# A screen of crystals that contain tellurium by minimum direct gap

This part of the data set asks which of 14 crystals that contain tellurium has a minimum direct gap of 1.125 eV, within 0.040 eV. The minimum direct gap is calculated for one candidate at a time with PBE+D3(BJ) in VASP. For each candidate, the formation energy is already known from previous calculations. These values are listed below.

| candidate | structure | formation energy (eV/atom) |
|---|---|---|
| Bi3SbTe3Se3 | Pm | -0.261 |
| Ga4Te3S | P3m1 | -0.360 |
| Al8Te4Se3S | P3m1 | -0.457 |
| W2TeSe3 | Pmm2 | -0.418 |
| YSb3Te6 | R3m | -0.432 |
| PbBi6Te10 | R-3m | -0.249 |
| CdTe | P3m1 | -0.037 |
| W2TeS3 | Imm2 | -0.698 |
| BiSb3Te2Se4 | Pm | -0.225 |
| Ga2In2TeSe3 | Cm | -0.437 |
| Mo2TeSeS2 | Cm | -0.718 |
| WMo3TeSe7 | P3m1 | -0.585 |
| ScSbTe3 | R3m | -0.661 |
| Sb3AsTe5S | R3m | -0.116 |

Among crystals that contain tellurium, earlier results suggest that the minimum direct gap mostly falls as the formation energy rises. The search uses this to choose the next candidate. The search begins with Sb3AsTe5S, which gives 0.322 eV. Too low, so the next choice is Al8Te4Se3S, whose formation energy is lower (-0.457 eV/atom). The result is 1.142 eV. With 1.142 eV, Al8Te4Se3S reaches the target of 1.125 eV after two runs.